At which biaxial strain in the (0001) plane does the strain normal to the plane of ZnS (wurtzite) reach -1.3 %, within 0.1 %? To answer this, we ran MACE-MPA-0 calculations in MACE. The available runs cover -2.4, -1.2, +1.2 and +2.4 %, and nothing in between or beyond.

A first calculation at -1.2 % comes out at 0.7 %. The value so far is too high. Since a crystal that is stretched in a plane usually gets thinner across it, the next setting to try is +2.4 %, which gives -1.3 %. This lands within the tolerance around the target of -1.3 %, so no further runs are needed.